**Screening crystals that contain oxygen for a target volume per atom**

Using revTPSS in VASP 6.6.1, candidates from 10 crystals that contain oxygen are calculated one after another until one has a volume per atom of 17.9 Å³, within 0.2 Å³.

Already available for all candidates is the mean atomic mass:

```
candidate                 mean atomic mass (u)
KTaO3 (cubic perovskite)                    54
Mg3SeO2 (P-3m1)                             31
Al3InO6 (R3)                                29
LaLuAl2O6 (P-3m1)                           46
WO3 (ReO3 type)                             58
LaNbO4 (P-4m2)                              49
ScAlGa2O6 (R3)                              31
Ag2O (Pn-3m)                                77
SiO2 (rutile)                               20
LaFeO3 (R3m)                                49
```

Earlier results for crystals that contain oxygen show that those with a higher mean atomic mass mostly have a larger volume per atom. This guides the choice here.

KTaO3 is run first and yields 12.9 Å³. Too low, so next is Ag2O, with its higher mean atomic mass (77 u). It comes out at 17.9 Å³. This crystal is the one looked for, found after two runs.